The pressure at which AlInO3 (P6_3/mmc) reaches a chosen lattice parameter c

The target is a lattice parameter c of 11.9744 Å for AlInO3 (P6_3/mmc), with a tolerance of 0.0040 Å, and the setting to be varied is the pressure. The calculations are done with PBE+D3 in SIESTA. Runs can be carried out only at 0, 1.5, 3 and 4.5 GPa, so the answer has to be found among these settings.

The initial run is made at 0 GPa and gives 12.0048 Å. Pressure usually shortens the lattice parameters, as is known from physics. With the current value too high, this fixes the side on which the next setting lies, and 3 GPa was therefore run. Its result was 11.9491 Å. A straight line through the last two results reaches the target at about 1.6 GPa. The nearest available setting is 1.5 GPa, which gives 11.9762 Å. The value now agrees with the target of 11.9744 Å within the tolerance, and the search is complete after three runs.

The following table gathers the runs described above and gives them in the order in which they were done.

| pressure (GPa) | c (Å) |
|---|---|
| 0 | 12.0048 |
| 3 | 11.9491 |
| 1.5 | 11.9762 |